Candidates: 9 crystals that contain tin. Target: a density of 7.36 g/cm³, within 0.20 g/cm³. Method PET-OMat-S, code UPET 0.3.1, one candidate per run.

For all candidates, the mean atomic mass is known beforehand:

```
candidate           mean atomic mass (u)
Ag3Sn (Pmmn)                         111
Si4Sn (C2/m)                          46
CuAuPd4Sn2 (Amm2)                    115
LaNbSn2O6 (P4/mmm)                    57
ZrCo2SnH6 (Amm2)                      33
CoAuSn8 (C222)                       121
Ti3Nb3SnSb (R3)                       83
CdCu2SnO4 (P-3m1)                     53
HfSnS4 (R-3m)                         71
```

The choice follows a trend seen in earlier results for crystals that contain tin: where the mean atomic mass is higher, the density is mostly higher.

Starting with Ag3Sn gives a density of 9.44 g/cm³. Since the value is above the target, a candidate with a lower mean atomic mass follows: Ti3Nb3SnSb, at 83 u. Result: 7.48 g/cm³. This is the crystal that was looked for, after two runs.